Which share of Cd replaced by Mg gives CdSnO2 (single layer) a mean nearest-neighbour distance of 2.050 Å? The tolerance is 0.002 Å. Runs with PBEsol in the unnamed plane-wave code settle this. The permitted settings are 0, 25, 50, 75 and 100 %. Runs at other settings are not possible.

The search starts at 100 %. The value there is 2.046 Å. The first setting tried was the outermost one available. The value it produced was too low. Only one direction is left open. The next run uses 50 % and returns 2.070 Å. The target falls between the runs at 50 % and 100 %. The next run is placed at 75 %. The result is 2.050 Å. The result matches the target of 2.050 Å within the tolerance. The search stops after three runs.